## Selection of a crystal with a given formation energy from crystals of space group Pmmn

Among 9 crystals of space group Pmmn, a crystal with a formation energy of −1.8438 eV/atom (tolerance 0.0900 eV/atom) is sought. Each candidate is calculated separately with PBEsol in the unnamed plane-wave code. Candidates and their known mean atomic mass:

\begin{tabular}{lr}
\hline
candidate & mean atomic mass (u) \\
\hline
KV2O5 & 27.6 \\
CuPt & 129.3 \\
YScN2 & 40.5 \\
Hg2TeS & 140.2 \\
ScZrN2 & 41.0 \\
V2O5 & 26.0 \\
VPdPt & 117.5 \\
NiSi & 43.4 \\
NaAgCl2 & 50.4 \\
\hline
\end{tabular}

In earlier results for crystals of space group Pmmn, crystals with a higher mean atomic mass mostly also had a higher formation energy, and this is used to direct the search.

The first candidate is NaAgCl2. Its formation energy is −1.1339 eV/atom. To lower the result, KV2O5 is chosen, whose mean atomic mass is lower (27.6 u). Its value is −2.4175 eV/atom. From a linear estimate, the target corresponds to a mean atomic mass near 37.8 u. YScN2, with 40.5 u, is the nearest remaining choice and gives −1.9014 eV/atom. The value lies within the tolerance around the target of −1.8438 eV/atom, so this crystal is the one sought.